For Hf3Ta2Te2Se8 (P3m1), what pressure gives a lattice parameter c of 31.33 Å within 0.05 Å? Calculations with r2SCAN+D3(BJ), done in VASP, will tell us. Runs were not possible at arbitrary settings. We could use 0, 0.5, 1, 1.5 and 2 GPa and no others.

The first run, at 0 GPa, gives 31.79 Å. The result so far is too high. Since pressure usually shortens the lattice parameters, the next setting should lie on the side that corrects this, so we ran 0.5 GPa, which gave 31.48 Å. Since the last step helped but did not reach the target, we take 1 GPa, further along, and get 31.23 Å. No available setting gives a result within the tolerance. The neighbouring settings 0.5 GPa and 1 GPa bracket the target of 31.33 Å, yet both miss it. Of the two, 1 GPa comes closest, at 31.23 Å. Interpolating linearly between them, we would expect the target near 0.80 GPa.